## Screening crystals with the bcc structure for a desired Fermi velocity

Which of 9 crystals with the bcc structure has a Fermi velocity of 7.7 ×10⁵ m/s, within 0.3 ×10⁵ m/s? The Fermi velocity is calculated with rev-vdW-DF2 in VASP, one candidate at a time. The mean nearest-neighbour distance of every candidate is known from previous calculations and is tabulated as follows.

\begin{tabular}{lr}
\hline
candidate & mean nearest-neighbour distance (Å) \\
\hline
Cr & 2.44 \\
Ru & 2.63 \\
V & 2.58 \\
Nb & 2.86 \\
Cu & 2.48 \\
Ag & 2.82 \\
Li & 2.98 \\
Co & 2.41 \\
W & 2.74 \\
\hline
\end{tabular}

Previous calculations on crystals with the bcc structure show a tendency for the Fermi velocity to be higher when the mean nearest-neighbour distance is larger, and this informs the selection.

The first candidate is Ru, whose Fermi velocity comes out as 3.7 ×10⁵ m/s. This is too low, so a crystal with a larger mean nearest-neighbour distance is taken next: Ag, whose mean nearest-neighbour distance is 2.82 Å. It gives 13.8 ×10⁵ m/s. A linear estimate places the target at a mean nearest-neighbour distance of about 2.71 Å. Among the remaining candidates, W is nearest with 2.74 Å, and its result is 8.3 ×10⁵ m/s. The search ends here without a match. On the results so far and the rule guiding the search, the sought crystal should have a mean nearest-neighbour distance between 2.63 Å and 2.74 Å, but none of the untried candidates falls in that range. The nearest result was that of W, at 8.3 ×10⁵ m/s.